I look among 10 sulfur-doped crystals for one with a substitution energy of 2.8 eV within 0.2 eV, calculating each candidate in turn with r2SCAN+rVV10 in the unnamed plane-wave code.

Earlier calculations provide the change in volume per atom for each candidate, as follows.

| candidate | crystal structure | defect | change in volume (%) |
|---|---|---|---|
| TiAl2O5 | Cmcm | S-doped, cell of 48 atoms | 4.31 |
| LiNbO3 | R-3 | S-doped, cell of 40 atoms | 3.76 |
| Y3BiO3 | C2/m | S-doped, cell of 28 atoms | 3.20 |
| W2N3 | P6_3/mmc | S-doped, cell of 40 atoms | 3.02 |
| InSe | R3m | S-doped, cell of 28 atoms | −0.70 |
| HfTi7N4 | Amm2 | S-doped, cell of 24 atoms | 4.23 |
| CdGeP2 | I-42d | S-doped, cell of 32 atoms | 0.65 |
| WMo2Te4Se2 | P3m1 | S-doped, cell of 63 atoms | −0.55 |
| PbO2 | Pbcn | S-doped, cell of 24 atoms | 4.76 |
| InCuO2 | R-3m | S-doped, cell of 28 atoms | 3.63 |

For sulfur-doped crystals, a larger change in volume per atom has mostly gone with a higher substitution energy in earlier results, and this guided my choice.

My first calculation is for S-doped WMo2Te4Se2 and gives −1.2 eV.

Since the value is below the target, I choose S-doped Y3BiO3, whose change in volume per atom is larger at 3.20 %. Its result is 2.7 eV.

With this result, the search is complete. This is the crystal I was after.